### Biaxial strain in the (110) plane as a means of setting the in-plane stress of AlPt3 (Cu3Au type)

The aim is to find the biaxial strain in the (110) plane that brings the in-plane stress of AlPt3 (Cu3Au type) to −7.2 GPa with a tolerance of 0.7 GPa. Calculations are carried out at the LDA level in SIESTA. The search is restricted to the discrete settings -1.6, -0.8, +0.8 and +1.6 %.

Starting at +0.8 %, we obtain 3.7 GPa.

The result to date is too high. It is established that more stretching needs more tensile stress, so the search continues with −0.8 %, for which a value of −3.7 GPa is obtained.

A linear estimate from the two latest runs gives approximately −1.56 %. Running at the nearest available setting, −1.6 %, yields −7.4 GPa.

This value meets the target within the tolerance, and no further calculations are required.